### Searching point defects in crystals that contain phosphorus for a target maximum gap near the Fermi level

Goal: among 9 point defects in crystals that contain phosphorus, one with a maximum gap near the Fermi level of 0.96 eV, within 0.04 eV. Candidates run one by one with PBE+D3 in CP2K.

From earlier calculations, the candidates have the following changes in volume per atom.

```
candidate	crystal structure	defect	change in volume (%)
Al4As3P	Pmm2	Sb-doped, cell of 32 atoms	1.61
Al2GaAsP2	P3m1	Zn-doped, cell of 24 atoms	-0.43
Al2AsP	R3m	Sn-doped, cell of 28 atoms	2.27
Cd2PCl	R3m	S-doped, +2.4% biaxial strain in the (0001) plane, cell of 28 atoms	-0.13
K4HgP2	R-3m	Ba-doped, cell of 28 atoms	0.06
GaIn2P3	P3m1	Mg-doped, cell of 24 atoms	-0.97
Al4AsP3	Amm2	Te-doped, −1.2% biaxial strain in the (001) plane, cell of 32 atoms	0.66
Ga2InAsP2	P3m1	12.5% Si	0.46
Al7As6P	Imm2	Cd-doped, cell of 28 atoms	1.39
```

The choice is guided by earlier results for point defects in crystals that contain phosphorus: where the change in volume per atom is larger, the maximum gap near the Fermi level is mostly larger.

Run 1 is Sn-doped Al2AsP, with maximum gap near the Fermi level at 1.43 eV.

To bring the result down, Cd-doped Al7As6P was tried, having a smaller change in volume per atom of 1.39 %. It gives 1.44 eV.

With Cd-doped Al7As6P the result moved away from the target. So change in volume per atom is not all that counts, and the search continues. To bring the result down, Ba-doped K4HgP2 was tried, having a smaller change in volume per atom of 0.06 %. It gives 0.95 eV.

This is the crystal sought, found after three runs.